Using PET-MAD-S 1.6 in UPET 0.3.1, we searched for the shear strain between [1-100] and [0001] that brings the mean nearest-neighbour distance of Ag3Bi2SbSe6 (P-3m1) to 2.839 Å, with a tolerance of 0.004 Å. Our runs are restricted to 0, +1.2, +2.4 and +3.6 %, which means any answer must come from among these points.

At 0 %, the first calculation returned 2.888 Å. After the first run, made at an extreme of the range, came out too high, the direction of the search was fixed, and the following run at +1.2 % produced 2.865 Å. Following a straight line through the previous two results, we expected to meet the target at about +2.6 %. The closest available setting, +2.4 %, gave 2.841 Å. Since this is within the tolerance, the search was complete.